Exercise: at which pressure does the mean nearest-neighbour distance of GeSb2Se4 (I-4m2) reach 2.753 Å, within 0.001 Å? Calculations with PET-OMAD-S in UPET answer this. Only the settings 0, 0.5, 1 and 1.5 GPa can be used for runs.

Start at 0 GPa: the result is 2.780 Å. The value is too high. We know that pressure usually brings the atoms closer together, so 0.5 GPa is the setting to try, and it yields 2.771 Å. A straight line through the last two runs reaches the target at about 1.50 GPa. The nearest available setting is 1.5 GPa, which gives 2.754 Å. This matches 2.753 Å within the tolerance, which ends the search.